For ZnCdTe2 (P3m1), find the biaxial strain in the (0001) plane at which the in-plane stress comes to 1.19 GPa within 0.20 GPa. Each run is a calculation with bond-order in LAMMPS 22 Jul 2025. Only the following settings are available: -3, -1.5, +1.5 and +3 %.

A first calculation at −3 % yields −2.23 GPa.

The value so far is too low. Since more stretching needs more tensile stress, the next setting is −1.5 %, which gives −1.00 GPa.

Next comes +1.5 %, the available setting nearest to +1.2 %, where a straight line through the last two runs reaches the target. It gives 1.30 GPa.

The search therefore ends here, after three runs, with a result close enough to 1.19 GPa.